Search among 9 films with (110) faces for an ionisation energy of 5.0 eV (tolerance 0.1 eV). Each candidate run separately, PBE in GPAW 26.7.0. Known values of band gap from previous calculations, per candidate:

```
candidate           crystal structure                    film  band gap (eV)
MgHf2IN3(110)                  P4/mmm                   6.7 Å           0.51
BeSe(110)                 zinc blende                   9.2 Å           2.23
Sr3Ca6BiAs2P3(110)                  –  9 Å, As at the surface           0.19
HfSiO4(110)                     F-43m                   5.8 Å           0.82
NaAlAsI(110)                     Fmmm                   5.9 Å           0.71
NaBr(110)                   rock salt                   4.3 Å           3.93
YScInN3(110)                     I4mm                   9.5 Å           0.76
AlN(110)                    rock salt                   7.2 Å           0.71
Na2Te(110)               antifluorite                   7.8 Å           1.87
```

For films with (110) faces, earlier results give a trend: where the band gap is larger, the ionisation energy is mostly higher. The choice of candidates follows this.

1. Began with NaAlAsI(110), which gives 4.4 eV.
2. Below target, so larger band gap next: Na2Te(110), band gap 1.87 eV, gives 4.6 eV.
3. To bring the result up, BeSe(110) is calculated next, with a larger band gap of 2.23 eV. It gives 6.0 eV.

End of search, no crystal found. Bounds on band gap implied by the results and the guiding rule: 1.87 eV to 2.23 eV. No untried candidate lies inside these bounds. Closest: Na2Te(110) (4.6 eV).